Calculations with PET-OMat-S, performed in UPET, are used to determine the biaxial strain in its plane at which BiCl3 (single layer) attains a mean nearest-neighbour distance of 2.7465 Å, to within 0.0010 Å. The set of settings at which calculations were possible is limited to -2.4, -1.2, 0, +1.2 and +2.4 %.

The starting point is 0 %, for which the calculation returns 2.7505 Å. Given that the present result is too high, and given that stretching a crystal usually moves its atoms apart, the appropriate next setting is -2.4 %. It gives 2.7416 Å.

Drawing a straight line through the two most recent results suggests about -1.1 %. The run is therefore made at -1.2 %, the nearest available setting, and yields 2.7459 Å. This lies within the tolerance around the target of 2.7465 Å, and the search ends after three runs.